Calculations with PBEsol, performed in VASP, are used to find the pressure at which ZrGeO4 (P-4m2) has a minimum direct gap of 1.21 eV, allowing a deviation of 0.01 eV. Calculations are available only at the settings 0, 3, 6 and 12 GPa.

A first calculation at 0 GPa gives a value of 1.08 eV. The result of the first run, made at an end of the range, is too low. Only settings on one side are left, and 6 GPa comes next, giving 1.21 eV. This is close enough to the target of 1.21 eV, and the search stops.